We asked at which biaxial strain in the (100) plane the mean nearest-neighbour distance of AgAuTe4 (P2/c) reaches 2.792 Å, to within 0.005 Å, and answered this with PBEsol calculations in VASP 6.6.1. The setting can take only the values -4.5, -3, -1.5 and 0 %, and no other values were available for the calculations.

Starting at 0 %, we obtain 2.700 Å. Because the first run was made at an extreme setting and its value came out too low, the search can move in one direction only. With -1.5 %, the result is 2.702 Å. The value approached the target without reaching it, so the next run is further along, at -3 %. This yields 2.707 Å. Moving in the same direction, but further, to -4.5 %, gives 2.793 Å. This is within the tolerance, so the search is complete.